This page records a search for the pressure that brings the volume per atom of Al3In2As3P2 (R3m) to 21.693 Å³ (tolerance 0.100 Å³), using MACE-MPA-0+D3(BJ) in MACE 0.3.16. The only settings available for runs are 0, 2, 4 and 8 GPa.

First run: 4 GPa, result 22.614 Å³. The result so far is too high. Since pressure lowers the volume per atom, I moved to 8 GPa, which gives 21.749 Å³. That is within the tolerance, so the search ends here.